**Target formation energy in crystals that contain yttrium**

The task is to identify which of 11 crystals that contain yttrium has a formation energy within 0.1000 eV/atom of -0.8937 eV/atom, calculating the formation energy with r2SCAN in VASP for one candidate at a time.

Earlier calculations already provide the mean nearest-neighbour distance for each candidate. These values are:

| candidate | mean nearest-neighbour distance (Å) |
|---|---|
| LaYNb2O8 (P2) | 1.98 |
| Y2ScInN4 (P4mm) | 2.29 |
| Y3CCl5 (P-62m) | 2.69 |
| Y3TlP4 (Pm-3m) | 2.85 |
| Y3InP3N (P4/mmm) | 2.73 |
| KYTi2O6 (P4/mmm) | 2.08 |
| Y4Sb2Te3 (P-43m) | 3.02 |
| Y2Mg3As4 (P-43m) | 2.73 |
| YSc2In2N5 (Amm2) | 2.28 |
| Y2Ga8Co (P4/mmm) | 2.73 |
| YScO3 (R-3) | 2.12 |

For crystals that contain yttrium, earlier results indicate that the formation energy is mostly higher where the mean nearest-neighbour distance is larger. The choice of candidates follows this trend.

1. First, YSc2In2N5 is calculated. Its formation energy is -1.2099 eV/atom.
2. Since the value is below the target, the next candidate has a larger mean nearest-neighbour distance: Y2ScInN4 at 2.29 Å, giving -1.5074 eV/atom.
3. Contrary to the rule of thumb, Y2ScInN4 lies further from the target than the previous candidate. The mean nearest-neighbour distance evidently does not decide the outcome alone, and the search goes on. To bring the value up, Y3InP3N is chosen for its larger mean nearest-neighbour distance of 2.73 Å. It yields -1.1637 eV/atom.
4. The result falls short of the target. Moving to a larger mean nearest-neighbour distance, we take Y3TlP4 (2.85 Å), which gives -1.2591 eV/atom.
5. Against expectation, Y3TlP4 moves the result away from the target. The mean nearest-neighbour distance is therefore not the only factor, and further candidates follow. Since the value is below the target, the next candidate has a larger mean nearest-neighbour distance: Y4Sb2Te3 at 3.02 Å, giving -0.9737 eV/atom.

The search therefore ends: this is the crystal sought.